Among 12 crystals that contain tungsten, we look for a density of 7.416 g/cm³ within 0.300 g/cm³, computing each candidate with MACE-MPA-0 in MACE. The mean atomic mass is already known for every candidate. The table lists it:

```
candidate,mean atomic mass (u)
Nb2RuWC4 (Pmm2),65
Sr2NiWO6 (I4/m),51
ZrNbW2N2 (Amm2),97
W4GeC3 (P-43m),106
TaAlW4Mo2 (P4/mmm),142
TaW3Si5 (Cm),97
TiW2MoSi8 (P-1),61
CsW2O6 (Fd-3m),66
Nb3WO8 (P2/m),49
In2W2PC (Amm2),107
W2MoSi4Ge2 (Cm),80
CoW7 (Cmmm),168
```

Earlier results for crystals that contain tungsten show that those with a higher mean atomic mass mostly have a higher density. This guides the choice of the next candidate.

Candidate one is ZrNbW2N2, which yields 11.703 g/cm³.

To lower the result, we pick Sr2NiWO6, whose mean atomic mass is lower at 51 u. The calculation gives 6.645 g/cm³.

A linear estimate from the last two results places the target near a mean atomic mass of 58 u. We take TiW2MoSi8, the closest remaining candidate at 61 u, and obtain 7.546 g/cm³.

The value meets the target of 7.416 g/cm³ within the tolerance, so this crystal is the one we want.